A crystal of specified maximum zone-centre phonon frequency without LO shift from crystals that contain bismuth

Which of 14 crystals that contain bismuth has a maximum zone-centre phonon frequency without LO shift of 211 cm⁻¹, within 20 cm⁻¹? The maximum zone-centre phonon frequency without LO shift is calculated with r2SCAN+D3(BJ) in the unnamed code, one candidate at a time. Values of volume per atom for the candidates, taken from earlier calculations:

\begin{tabular}{lrr}
\hline
candidate & structure & volume per atom (Å³) \\
\hline
BiTeCl & P6\_3mc & 33.135 \\
ScBiS2O & P4/nmm & 19.895 \\
LuBiS2O & P4/nmm & 20.706 \\
MgHgBi & half-Heusler & 27.792 \\
LiMgBi & half-Heusler & 22.251 \\
Ca3Ag3Bi2P & P-6 & 23.533 \\
BiTeF & P6\_3mc & 27.001 \\
Bi4TeSe5 & Cm & 30.367 \\
BiTeBr & P6\_3mc & 35.256 \\
BiS2 & C2/m & 23.978 \\
BiI & C2/m & 40.889 \\
BiTeI & P6\_3mc & 38.658 \\
AlInBiAs & R3m & 29.772 \\
Bi2Sb2S3 & R-3m & 27.627 \\
\hline
\end{tabular}

Among crystals that contain bismuth, those with a larger volume per atom have mostly had a lower maximum zone-centre phonon frequency without LO shift in earlier results, and the choice of candidates follows this. For Bi2Sb2S3, the first candidate, the maximum zone-centre phonon frequency without LO shift is 251 cm⁻¹. This is too high, so a crystal with a larger volume per atom comes next: AlInBiAs, with 29.772 Å³. It gives 350 cm⁻¹. The result for AlInBiAs goes the wrong way, showing that volume per atom is not all that counts. The search continues. Since the value is too high, the search moves to a larger volume per atom: BiTeBr (35.256 Å³), giving 168 cm⁻¹. A straight line through the last two results puts the target at a volume per atom of about 33.960 Å³. Of those left, BiTeCl comes nearest (33.135 Å³) and gives 196 cm⁻¹. BiTeCl gives 196 cm⁻¹, which meets the target of 211 cm⁻¹, after four runs.